Which of the crystals that contain aluminium has the wanted minimum direct gap

You want to know which of 10 crystals that contain aluminium comes to a minimum direct gap of 2.6 eV, give or take 0.1 eV. I work through them one at a time with r2SCAN in the unnamed code.

The formation energy of each candidate is known from earlier calculations and appears in the table below.

```json
[
  {"candidate": "AlGaInN3", "structure": "Cm", "formation energy (eV/atom)": -0.75},
  {"candidate": "ZrAl2PbO6", "structure": "P4/mmm", "formation energy (eV/atom)": -2.76},
  {"candidate": "AlGa4P5", "structure": "I-4m2", "formation energy (eV/atom)": -0.57},
  {"candidate": "La2Al3BiO9", "structure": "P-3m1", "formation energy (eV/atom)": -3.14},
  {"candidate": "YSc3AlN5", "structure": "R3m", "formation energy (eV/atom)": -1.89},
  {"candidate": "AlGa4N5", "structure": "I-4m2", "formation energy (eV/atom)": -0.84},
  {"candidate": "AlGaBN3", "structure": "P3m1", "formation energy (eV/atom)": -0.86},
  {"candidate": "Al7Sb2As4P", "structure": "R3m", "formation energy (eV/atom)": -0.50},
  {"candidate": "Sc2AlInN4", "structure": "R-3m", "formation energy (eV/atom)": -1.34},
  {"candidate": "NaLiAl2Se4", "structure": "C222_1", "formation energy (eV/atom)": -1.21}
]
```

For crystals that contain aluminium, earlier results show the minimum direct gap mostly falling as the formation energy rises. I use this to pick the next candidate. First comes Al7Sb2As4P. Its minimum direct gap is 1.2 eV. That is too low, so I take a crystal with a lower formation energy next: Sc2AlInN4, whose formation energy is -1.34 eV/atom. It gives 2.5 eV. This meets the target 2.6 eV within the tolerance, and the search ends with this crystal.